The aim is to find the pressure that brings the volume per atom of AlInCdO4 (R3m) to 12.36 Å³ within 0.02 Å³. We calculate this with PBE in SIESTA. We compute this quantity only at 0, 1.5, 3, 4.5 and 6 GPa.

A first calculation at 0 GPa gives 12.86 Å³.

Because pressure lowers the volume per atom and the present value is too high, we choose 1.5 GPa as the next setting. It gives 12.73 Å³.

A linear estimate from the last two runs puts the target near 5.8 GPa, so we run at 6 GPa, the closest available setting, and obtain 12.37 Å³.

With this value inside the tolerance around the target of 12.36 Å³, the search concludes.